GPAW 26.7.0 calculations with PBE guide the search. The target is a density of 3.076 g/cm³ for Si (P6_3/mmc), within 0.100 g/cm³. We vary the share of Si replaced by Ge. We restrict the search to the settings we can compute, which are 0, 25, 50, 75 and 100 %.

The first run, at 50 %, gives 3.788 g/cm³. The result lies too high. A single run cannot show the trend. We test 25 % and get 3.063 g/cm³. This meets the target of 3.076 g/cm³. The search ends. We interpolate between the runs. Exactly 3.076 g/cm³ comes at about 25.4 %.